The mean nearest-neighbour distance of crystals that contain selenium and the search for a target value

Which of 11 crystals that contain selenium has a mean nearest-neighbour distance of 2.4563 Å, within 0.0200 Å? To find out, the mean nearest-neighbour distance is calculated with HSE06 in the unnamed code for one candidate at a time.

The mean atomic mass of each candidate is already known and is listed in the table below.

| candidate | structure | mean atomic mass (u) |
|---|---|---|
| MgPb2SeS2 | P-3m1 | 97 |
| AlGaCu2Se2O2 | C2 | 52 |
| KInSe2 | R-3m | 78 |
| Li2In4Bi2Se3S | C2 | 97 |
| Mg2Zn3SeS4 | I-4m2 | 45 |
| GeSnSe4 | I-4 | 85 |
| CdSnSe2 | P4/mmm | 97 |
| Sn5PbSe6 | C2/m | 106 |
| Ag2SnSeS2 | Cmc2_1 | 80 |
| PtTeSe | P3m1 | 134 |
| Zn3Al3SbAs2Se3 | Cm | 65 |

Earlier results for crystals that contain selenium show that those with a higher mean atomic mass mostly have a larger mean nearest-neighbour distance. We use this to guide the choice among the candidates.

We begin with MgPb2SeS2, whose mean nearest-neighbour distance comes out at 2.8548 Å.

We are above the target, so a crystal with a lower mean atomic mass comes next. For Zn3Al3SbAs2Se3, with 65 u, the value is 2.4618 Å.

This crystal therefore meets the target of 2.4563 Å within the tolerance, and the search ends after two runs.